Which of 11 crystals of space group R3m has a volume per atom of 26.808 Å³, to within 0.600 Å³? To answer this, the volume per atom is calculated candidate by candidate with MACE-MPA-0, using MACE.

The following table lists the mean atomic mass of each candidate, which is already known.

```
candidate    mean atomic mass (u)
SbAs                         98.3
CeO                          78.1
AlSbP2                       52.7
Ge4Sn                        81.8
SnPb4Te2Se3                 144.0
Ti2NiPtSn2                   97.8
AlIn6As3P4                   76.0
Mg5Zn3O8                     27.9
YSc2Ga2N5                    38.8
CsLiNb2O6                    42.2
Ga2In3As5                    85.9
```

Since earlier results for crystals of space group R3m show a larger volume per atom mostly accompanying a higher mean atomic mass, this relation serves as a guide in the search.

The search starts with Mg5Zn3O8, whose volume per atom is calculated to be 9.909 Å³. Since the result lies below the target, we turn to a crystal with a higher mean atomic mass, namely SbAs at 98.3 u. It gives 27.259 Å³. With this value inside the tolerance, the crystal sought has been found, and the search ends after two runs.